The task is to find the thickness of a film with (100) faces at which the surface energy of Sc2AlIn2N5 (C2/m) reaches 2.631 J/m², within 0.002 J/m². We answer this with PBEsol calculations in VASP 6.6.1. You can pick from 4.6, 9.1, 13.7 and 18.3 Å, and no other settings are possible for the runs.

At 4.6 Å, our first calculation gives 2.459 J/m². The first run, at the outermost setting, gave a value that is too low. With that, the search can only move in one direction. Next comes 9.1 Å, with a result of 2.613 J/m².

The direction was right but the step was too small. Going on to 18.3 Å, we get 2.637 J/m². Since the target falls between the runs at 9.1 Å and 18.3 Å, the next run is at 13.7 Å, between the two. The result is 2.632 J/m². That is close enough to 2.631 J/m², and the search ends after four runs.

To keep track of what was done, the runs are summarised here in the order they were made.

| thickness (Å) | surface energy (J/m²) |
|---|---|
| 4.6 | 2.459 |
| 9.1 | 2.613 |
| 18.3 | 2.637 |
| 13.7 | 2.632 |